The question was at which pressure the density of Ge4TeSe3 (R3m) would reach 5.84 g/cm³, within 0.04 g/cm³, and we answered it with MS2 calculations in GPAW. Only the settings 0, 2, 4 and 8 GPa are admissible for the calculations.

We started at 2 GPa and got 6.11 g/cm³.

Since pressure raises the density, and our value was too high, we went to 0 GPa next. It came out at 5.86 g/cm³.

So we had hit the target within the tolerance and stopped.